We search 13 films that contain tin for a surface energy of 1.178 J/m², allowing 0.040 J/m². One candidate at a time is calculated with MACE-MPA-0 in MACE. From earlier calculations, the candidates have the following mean nearest-neighbour distances:

```
candidate          crystal structure    film  mean nearest-neighbour distance (Å)
Cu3Sn(100)                      Pmmn   6.5 Å                                 2.64
SnBi(001)                       Cmce   6.5 Å                                 3.07
SnPb3O6(11-20)                   R-3  11.9 Å                                 2.13
Ge2SnO6(001)                    C2/c  10.6 Å                                 1.81
Sr2HfSnO6(100)                  I4/m   5.8 Å                                 2.10
InPtSn(010)                     Pmmn   4.5 Å                                 2.75
CuPd3Sn4(10-10)                P-3m1   7.1 Å                                 2.67
NiCuAgSn(100)                 Pmn2_1   4.5 Å                                 2.61
CuPtSn2(010)                    Pnnm   3.6 Å                                 2.65
SnO2(010)                       Pbca   9.7 Å                                 2.03
Cd2SnO4(010)                    Pbam   5.1 Å                                 2.12
SnPbTeSe(11-20)                  R3m   4.5 Å                                 2.84
CaZrCu2Sn2(11-20)                R3m   9.0 Å                                 2.70
```

Among films that contain tin, a larger mean nearest-neighbour distance mostly goes with a lower surface energy, as earlier results show. The search uses this to pick candidates. First comes CaZrCu2Sn2(11-20), whose surface energy is 1.058 J/m². This is too low, so the next candidate has a smaller mean nearest-neighbour distance: NiCuAgSn(100), at 2.61 Å. It gives 0.781 J/m². The step to NiCuAgSn(100) went the wrong way, contrary to the rule of thumb. The mean nearest-neighbour distance is only part of the picture. Since the result is below the target, I picked Cd2SnO4(010), whose mean nearest-neighbour distance is smaller, at 2.12 Å. It came out at 0.820 J/m². The result is too low. With a smaller mean nearest-neighbour distance of 1.81 Å, Ge2SnO6(001) is next and gives 1.235 J/m². This is too high, so the next candidate has a larger mean nearest-neighbour distance: SnO2(010), at 2.03 Å. It gives 1.187 J/m². This crystal is the one sought, and the search ends.